Calculations with r2SCAN in VASP were used to find at which pressure the density of W3Mo5N8 (P-6m2) came to 12.053 g/cm³, within 0.030 g/cm³. Only the settings 0, 5, 10 and 20 GPa were open to calculation.

The search began at 0 GPa, where the calculation gave 11.765 g/cm³.

The result up to this point was too low. Because pressure raises the density, the setting was changed to 10 GPa. This gave 12.063 g/cm³.

This was within the tolerance, and the search ended.

Interpolating between the runs, exactly 12.053 g/cm³ would have been reached at about 9.66 GPa.